Target effective electron mass among crystals that contain yttrium

Using r2SCAN in the unnamed code, we look through 12 crystals that contain yttrium one by one for an effective electron mass of 0.315 mₑ, within 0.020 mₑ. The band gap of each candidate is already known from earlier calculations and is listed below.

| candidate | structure | band gap (eV) |
|---|---|---|
| Y2GaN3 | P3m1 | 0.92 |
| Y2InN3 | P-3m1 | 1.70 |
| Y2ScCu2AgO6 | C2 | 2.69 |
| YSc5In2N8 | R3m | 1.01 |
| LaY3Al4O12 | Im-3m | 3.55 |
| YAl2BiO6 | R32 | 3.17 |
| YAlN2 | P4/mmm | 0.93 |
| Y2ScInN4 | Cm | 1.36 |
| YAlO3 | I4/mcm | 4.21 |
| LaY4N5 | R-3m | 0.54 |
| YAl2InO6 | Cm | 3.37 |
| YSc3GaN5 | R3m | 0.70 |

Earlier results for crystals that contain yttrium show that those with a larger band gap mostly have a larger effective electron mass, which guides the choice.

1. Starting with LaY4N5, the result is 0.214 mₑ.
2. Since the value is too low, a crystal with a larger band gap comes next. That is Y2ScInN4, at 1.36 eV, and it yields 0.392 mₑ.
3. From a straight line through the last two results, the band gap we want is about 1.01 eV. The nearest remaining candidate is YSc5In2N8 (1.01 eV), giving 0.493 mₑ.
4. Contrary to the rule of thumb, YSc5In2N8 takes us further from the target. The band gap evidently does not decide everything, and we carry on. Since the value is too high, a crystal with a smaller band gap comes next. That is YSc3GaN5, at 0.70 eV, and it yields 0.328 mₑ.

This is the crystal we were looking for, so the search ends here.